I sought the biaxial strain in the (0001) plane at which the minimum direct gap of MoSeS (P-6m2) reaches 2.037 eV within 0.010 eV, using HSE06@PBE calculations in GPAW. The crystal structures were relaxed beforehand with PBE+D3(BJ). Calculations can be carried out only at the following settings: -0.75, 0, +0.75 and +1.5 %.

The first run, at −0.75 %, gave 2.143 eV.

Starting from an extreme setting gave a value that was too high. With every remaining setting on one side, 0 % was tried next, and the result was 2.040 eV. This lies within the tolerance around the target of 2.037 eV, so I ended the search after two runs.